Goal: among 10 crystals of two elements, find one with a density of 6.1 g/cm³ (tolerance 0.3 g/cm³). Each candidate is calculated separately in VASP 6.6.1 at the r2SCAN level.

For each candidate the table gives the mean atomic mass, which is known beforehand.

| candidate | structure | mean atomic mass (u) |
|---|---|---|
| Ni2Sn | P6_3/mmc | 78.7 |
| Mn3Pb | Cu3Au type | 93.0 |
| MgPd3 | Cu3Au type | 85.9 |
| MnSe | NiAs type | 67.0 |
| MgCu2 | I4_1/amd | 50.5 |
| Ga2O3 | Ia-3 | 37.5 |
| Al3Rh | R-3m | 46.0 |
| LiF | zinc blende | 13.0 |
| Ni4Pd | C2/m | 68.2 |
| GeS2 | P3_121 | 45.6 |

For crystals of two elements, earlier results link a higher mean atomic mass with a higher density in most cases. Candidates are picked with this in mind.

Run 1 is GeS2. Result: 3.2 g/cm³.

The result is below target. Next comes Ni4Pd, whose mean atomic mass is higher at 68.2 u, and it gives 9.8 g/cm³.

The last two results, joined by a straight line, point to a mean atomic mass of about 55.5 u. Taking MgCu2, at 50.5 u, gives 6.0 g/cm³.

That matches. Search done after three runs.